Using HSE06@PBE in GPAW 26.7.0, we determined the strain along [001] under uniaxial stress required for the minimum direct gap of AlHO2 (Pa-3) to equal 7.332 eV within 0.010 eV. All calculations were carried out on structures relaxed beforehand with r2SCAN. Runs are available at 0, +0.8, +1.6 and +2.4 % and at no other settings.

The search started at 0 %, where the value obtained was 7.409 eV.

An extreme setting was used for the first run, and its value exceeded the target. The remaining candidates therefore all lay to one side of it. Moving to +0.8 % gave 7.330 eV. The result is within the tolerance, and no further runs were needed. In total the search took two runs.